## A wanted transverse strain for ZnSnP2 (I-42d), reached by changing the strain along [001] under uniaxial stress

Search over strain along [001] under uniaxial stress for ZnSnP2 (I-42d). Target transverse strain: -1.0 % within 0.1 %. Each run is a PBEsol calculation in VASP 6.6.1. The choice is limited to -3, -1.5, +1.5 and +3 %. Runs at other settings are not possible.

At -1.5 %, the first calculation gives 0.5 %. Current value: too high. Since a crystal that is stretched in one direction usually shrinks across it, the search moves toward +1.5 %. The run at +1.5 % gives -0.5 %. A straight line through the last two runs reaches the target at about +3.0 %. The nearest available setting is +3 %. It gives -1.0 %. The target was -1.0 %. This result is within the tolerance. No further runs are needed.